# On the biaxial strain in the (001) plane at which Ga2Pt (antifluorite) attains a prescribed Fermi velocity

Calculations with FLEUR, using PBE, are employed to determine the biaxial strain in the (001) plane at which the Fermi velocity of Ga2Pt (antifluorite) equals 9.542 ×10⁵ m/s to within 0.010 ×10⁵ m/s. Calculations are, however, available only at -0.8, 0, +0.8 and +1.6 %, so the answer must be drawn from these settings alone.

Starting at 0 %, one obtains 9.766 ×10⁵ m/s. The value exceeds the target. Since one run alone does not reveal the direction of change, a further calculation is performed at +0.8 %, yielding 9.674 ×10⁵ m/s.

Drawing a straight line through the two most recent results, one expects the target at roughly +1.95 %. At +1.6 %, the nearest available setting, the value is 9.541 ×10⁵ m/s. As this is within the tolerance of the target, the search is complete, having required three runs in all.